We want the strain along [100] under uniaxial stress at which AgMo3 (P2/m) has a mean nearest-neighbour distance of 2.629 Å. A deviation of up to 0.002 Å is acceptable. The calculations use PET-MAD-S 1.6 in UPET 0.3.1. Runs are available only at -1.5, 0, +1.5 and +3 %.

The first run, at -1.5 %, gives 2.613 Å. At this point the value is too low. A known fact helps here: stretching a crystal usually moves its atoms apart. It points the search toward +1.5 %. The value for +1.5 % is 2.641 Å. Fitting a straight line to the last two runs gives about +0.2 %. So the next run is at 0 %. It gives 2.628 Å. This falls within the tolerance. No further runs are needed.